# Tuning the lattice parameter a of Cd3TeSeS (Imm2) through the share of Cd replaced by Hg

We search for the share of Cd replaced by Hg that gives Cd3TeSeS (Imm2) a lattice parameter a of 4.4309 Å within 0.0020 Å. The lattice parameter a is calculated with PET-OMat-S in UPET. Only the settings 0, 33.3, 66.7, 83.3 and 100 % are available for calculation.

A first calculation at 83.3 % gives 4.4575 Å.

The value is too high. The direction is not yet known, so a further run is made at 66.7 %. It yields 4.4494 Å.

Drawing a straight line through the last two runs gives about 29 %. At 33.3 %, the nearest available setting, the result is 4.4369 Å.

The last step moved toward the target without reaching it. Going further, the run at 0 % gives 4.4299 Å.

This is within the tolerance. The search is complete.